### A target electron affinity: choosing among sheets that contain indium

Suppose we need an electron affinity of 2.27 eV, within 0.09 eV, and have 10 sheets that contain indium to choose from. Using HSE06@PBE in GPAW, we calculate the electron affinity of one candidate after another. The crystal structures were relaxed beforehand with another method, PBE. The table below lists the band gap of every candidate, taken from earlier calculations.

```json
[
  {"candidate": "InBiS3", "band gap (eV)": 2.5},
  {"candidate": "InAgI2", "band gap (eV)": 2.8},
  {"candidate": "AlInCdSe4", "band gap (eV)": 1.2},
  {"candidate": "InI", "band gap (eV)": 2.7},
  {"candidate": "In3Se2S", "band gap (eV)": 2.2},
  {"candidate": "InGeSbSe4", "band gap (eV)": 0.9},
  {"candidate": "AlInCdTe4", "band gap (eV)": 0.8},
  {"candidate": "In2S3", "band gap (eV)": 1.8},
  {"candidate": "InCl", "band gap (eV)": 3.5},
  {"candidate": "InBr", "band gap (eV)": 3.1}
]
```

We can use a trend from earlier results: in sheets that contain indium, a larger band gap usually comes with a smaller electron affinity. Candidate one is InBr, and its electron affinity is 2.46 eV. To come down, we choose InCl, whose band gap is larger, at 3.5 eV. Its result is 2.25 eV. So this is the crystal we wanted, found after two runs.